We ask at which thickness of a film with (11-20) faces the minimum direct gap of CdHgTeSe (P3m1) reaches 1.430 eV, within 0.050 eV, and answer this with r2SCAN calculations in the unnamed code. We used structures that had previously been relaxed with PBE. Runs are available at 4.5, 6.8, 9.1 and 11.4 Å and at no other settings.

A first run at 11.4 Å returns 1.147 eV. Because the first run was already at a limit of the range and came out too low, the remaining choices all fall on one side. 6.8 Å was next in line and produced 1.662 eV. The runs at 6.8 Å and 11.4 Å bracket the target. At 9.1 Å, in between them, we obtain 1.430 eV. This is close enough to 1.430 eV to satisfy the tolerance, and the search stops at this point.